Among 15 crystals of three elements, we look for one whose longitudinal speed of sound equals 4.63 km/s within 0.10 km/s. MACE 0.3.16 calculates the longitudinal speed of sound at the MACE-MPA-0 level for one candidate at a time.

Earlier calculations give the volume per atom of each candidate, as listed below.

| candidate | volume per atom (Å³) |
|---|---|
| Nb2Cd3P4 (P-43m) | 22.7 |
| Ca4As2Se (P-6m2) | 36.6 |
| Si7SnC8 (F-43m) | 11.2 |
| CoPtSi2 (Pmc2_1) | 13.4 |
| Mn3Al2Re (Amm2) | 12.6 |
| ScCuTe2 (P3m1) | 26.3 |
| TiCo2Ir (P4/mmm) | 12.7 |
| Ti6GaPb (Pm-3) | 17.4 |
| ScInO3 (Cc) | 12.2 |
| YCoCu (Imma) | 15.9 |
| HfTa3C4 (Pm-3m) | 11.5 |
| VNiPt (P4/mmm) | 15.2 |
| CoNiRu2 (P3m1) | 12.6 |
| Ni12Sn3Sb (Pmm2) | 12.9 |
| AlIn3S6 (R3) | 21.3 |

For crystals of three elements, earlier results link a larger volume per atom to a lower longitudinal speed of sound in most cases, and the search follows this trend. Starting with HfTa3C4, we obtain 6.88 km/s. Too high. The next choice is Nb2Cd3P4, with a larger volume per atom of 22.7 Å³, and it returns 4.65 km/s. This crystal fits the target of 4.63 km/s, and the search stops here.